At which pressure does the volume per atom of YScGaAu (P-43m) reach 19.730 Å³, within 0.070 Å³? Calculations with PET-MAD-S 1.6 in UPET can answer this. Runs were possible at a fixed set of settings only. These were 0, 1.5, 3 and 6 GPa.

The search begins at 0 GPa, with a result of 21.108 Å³.

The search tries 1.5 GPa next and gets 20.707 Å³. The reason for this choice is simple. The value was too high, and pressure lowers the volume per atom.

A straight line through the last two runs hits the target at about 5.2 GPa. The nearest available setting is 6 GPa. It gives 19.700 Å³.

The value is within the tolerance. No further runs are needed.